# Target formation energy in crystals that contain zinc

Among 10 crystals that contain zinc, one with a formation energy of −2.565 eV/atom, within 0.100 eV/atom, is sought. The formation energy is obtained with PBEsol in GPAW, one candidate per run.

The following values of the mean nearest-neighbour distance come from earlier calculations on the candidates.

<table>
<tr><th>candidate</th><th>structure</th><th>mean nearest-neighbour distance (Å)</th></tr>
<tr><td>ZnHg2PbTe4</td><td>Pmm2</td><td>2.756</td></tr>
<tr><td>Mg3ZnSi2O8</td><td>P-3m1</td><td>1.779</td></tr>
<tr><td>TiZnO3</td><td>R-3</td><td>1.904</td></tr>
<tr><td>Zn2HgTe2S</td><td>P3m1</td><td>2.554</td></tr>
<tr><td>ZnHgSnSe3S</td><td>P1</td><td>2.429</td></tr>
<tr><td>Zn3BeS4</td><td>P3m1</td><td>2.237</td></tr>
<tr><td>ZnNiAs2Te2</td><td>Pmn2_1</td><td>2.391</td></tr>
<tr><td>Zn6As3P</td><td>R-3m</td><td>2.462</td></tr>
<tr><td>MgZnCd2Te4</td><td>Cm</td><td>2.712</td></tr>
<tr><td>MgZn2Au</td><td>Heusler</td><td>2.721</td></tr>
</table>

Earlier results for crystals that contain zinc show that those with a larger mean nearest-neighbour distance mostly have a higher formation energy. This guides the choice of the next candidate.

1. The search starts with MgZn2Au, which gives −0.241 eV/atom.
2. The result is too high, so the next candidate has a smaller mean nearest-neighbour distance: TiZnO3, at 1.904 Å. It gives −2.447 eV/atom.
3. On a linear estimate, the target corresponds to a mean nearest-neighbour distance of about 1.860 Å. Among the candidates not yet tried, Mg3ZnSi2O8 is closest with 1.779 Å. Its result is −2.567 eV/atom.

This is within the tolerance. The search ends after three runs with this crystal.